Among 17 crystals of space group C2/m, I searched for one with a Debye temperature within 20.00 K of 108.57 K, calculating the candidates one at a time with SevenNet-l3i5 in SevenNet. The mean atomic mass of each candidate is already known and is listed below.

| candidate | mean atomic mass (u) |
|---|---|
| Ba2PbBiO6 | 78.7 |
| Sc5Al2P7 | 35.4 |
| Ti4TaAlGa4 | 67.8 |
| Zr7NbN8 | 52.7 |
| Mg5ZnSi2O10 | 22.4 |
| NiPt2Ir2 | 166.7 |
| HfSi3Se8 | 74.5 |
| Zn13Cr | 64.4 |
| Lu2Si2O7 | 47.1 |
| AlGa3Cu4O8 | 38.6 |
| Al5In | 41.6 |
| Sn5SeS4 | 80.1 |
| TlAu7O4 | 137.3 |
| Mn4FeNiB4 | 37.8 |
| Sr2BiSbO6 | 60.2 |
| Ge3Bi2Te3Se3 | 114.1 |
| Co2Rh3Ru | 87.9 |

I relied on a trend seen in earlier results for crystals of space group C2/m: where the mean atomic mass is higher, the Debye temperature mostly falls.

1. The first candidate is Sc5Al2P7, and its Debye temperature comes out as 405.27 K.
2. Since the result is too high, the next candidate has a higher mean atomic mass. I chose Ge3Bi2Te3Se3 (114.1 u), which gives 186.43 K.
3. The linear estimate from the last two results is a mean atomic mass of about 142.1 u. Among the remaining crystals, TlAu7O4 with 137.3 u is nearest, and its result is 99.33 K.

This crystal meets the target of 108.57 K, and I ended the search here.